The question is at which biaxial strain in the (0001) plane the band gap of LiNbS3 (R3c) reaches 0.76 eV, within 0.01 eV. Calculations with optB86b-vdW in VASP provide the answer. The crystal structures used in these calculations had previously been relaxed with r2SCAN. Calculations are available only at -4.5, -3, -1.5 and 0 %, so the search is confined to these settings.

Starting at 0 %, the calculation gives 0.87 eV.

With the first run placed at one end of the range of settings and its result too high, the remaining candidates all lay on one side, and the following run, at -1.5 %, gave 0.83 eV.

Drawing a straight line through the last two points suggests a setting of about -4.1 %. The calculation at -4.5 %, the nearest possible value, gives 0.72 eV.

The straight line connecting the two latest results crosses the target at about -3.4 %, and the nearest available choice, -3 %, gives 0.78 eV.

No available setting meets the target of 0.76 eV within the tolerance. It falls between the results of the adjacent settings -4.5 % and -3 %, of which -3 % comes closest with 0.78 eV. Linear interpolation between them places the target at roughly -3.5 %.